Screening of crystals of space group R-3 for a set maximum zone-centre phonon frequency without LO shift

Which of 9 crystals of space group R-3 has a maximum zone-centre phonon frequency without LO shift of 640.2 cm⁻¹, within 10.0 cm⁻¹? The maximum zone-centre phonon frequency without LO shift is calculated with SevenNet-l3i5 in SevenNet, one candidate at a time.

From earlier calculations, the bulk modulus is known for every candidate:

| candidate | bulk modulus (GPa) |
|---|---|
| Li2NbSbO6 | 142.94 |
| CdPtCl6 | 29.44 |
| ScAlIn2O6 | 146.80 |
| AlGaS3 | 90.05 |
| Sc2SnPbO6 | 114.18 |
| AlRuBi2O6 | 117.20 |
| Al3GaS6 | 70.28 |
| InSbF6 | 14.30 |
| La2ScAlO6 | 166.62 |

Among crystals of space group R-3, a higher bulk modulus has mostly gone with a higher maximum zone-centre phonon frequency without LO shift in earlier results. The search uses this as a guide.

The search begins with AlGaS3, which gives 376.9 cm⁻¹. La2ScAlO6 follows, as its bulk modulus of 166.62 GPa is higher and the last result was too low. The result is 695.8 cm⁻¹. The last two results, joined by a straight line, suggest a bulk modulus near 153.27 GPa. Next is ScAlIn2O6 (146.80 GPa), the closest remaining, with 645.2 cm⁻¹. This is within the tolerance of the target, so this crystal is the one sought.